The question is at which pressure the density of CF4 (C2/c) comes to 2.69 g/cm³, within 0.03 g/cm³. The runs use r2SCAN+D4 in the unnamed plane-wave code. Calculations can be done at 0, 1, 2, 3 and 4 GPa and at no other setting.

The first run, at 0 GPa, gives 2.33 g/cm³. Result so far: too low. From physics, pressure raises the density. The search therefore continues with 1 GPa, which gives 2.55 g/cm³. A linear estimate from the last two runs gives about 1.6 GPa. The run is made at 2 GPa, the nearest setting. Result: 2.70 g/cm³. This matches 2.69 g/cm³ within the tolerance. The search stops after three runs.